We seek the biaxial strain in the (001) plane at which the volume per atom of Ba2LaNbO6 (C2/m) equals 16.001 Å³ to within 0.030 Å³. The calculations use r2SCAN as implemented in the unnamed plane-wave code. Runs are limited to -3.6, -2.4, -1.2 and 0 %, and no intermediate settings are available.

Starting at -3.6 %, we obtain 15.617 Å³. Physically, stretching a crystal usually gives it more volume. As the value so far is too low, the next run was made with -2.4 %, which yields 15.809 Å³. A linear estimate from the last two results places the target near -1.2 %. We therefore run at -1.2 %, the closest available setting, and obtain 15.997 Å³. The deviation from the target is now within the tolerance. In all, three runs were made.